**Search for a target density among crystals of space group P-3m1 that contain antimony**

Which of 11 crystals of space group P-3m1 that contain antimony has a density of 6.2 g/cm³, within 0.1 g/cm³? To answer this, the density is calculated for one candidate at a time with PBEsol in VASP.

The table below gives the mean atomic mass of each candidate, which is available in advance.

| candidate | mean atomic mass (u) |
|---|---|
| CuAgSb2 | 104 |
| CaSn2Sb2 | 104 |
| SrCd2Sb2 | 111 |
| BaMg2Sb2 | 86 |
| TiCrSb2 | 86 |
| In3Sb2As | 110 |
| BaCd2Sb2 | 121 |
| Cs2Al2Sb2O7 | 52 |
| PtSb2 | 146 |
| YbAl2Sb2 | 94 |
| CaHg2Sb2 | 137 |

Earlier results for crystals of space group P-3m1 that contain antimony show that those with a higher mean atomic mass mostly have a higher density, and this guides the choice.

The first candidate is In3Sb2As, with a calculated density of 7.1 g/cm³. The value is above the target. Moving to a lower mean atomic mass, the search turns to YbAl2Sb2 (94 u), which gives 6.3 g/cm³. That crystal meets the target of 6.2 g/cm³, and the search stops here.